## Search over strain along [0001] under uniaxial stress for a chosen volume per atom of HfSe2 (CdI2 type)

I want the strain along [0001] under uniaxial stress that brings the volume per atom of HfSe2 (CdI2 type) to 25.76 Å³, within 0.05 Å³, and I find it through r2SCAN+D3(BJ) calculations in VASP. In this workflow I am limited to the settings -1.5, 0, +1.5 and +3 %.

I start at 0 %, which gives 25.08 Å³. So far the result has been too low. Stretching a crystal usually gives it more volume, which is why I chose +1.5 % for the next run. The result was 25.42 Å³.

The straight line through the last two results crosses the target at about +3.0 %. At the nearest setting, +3 %, I get 25.77 Å³. The search is complete after three runs, as the result falls within the tolerance.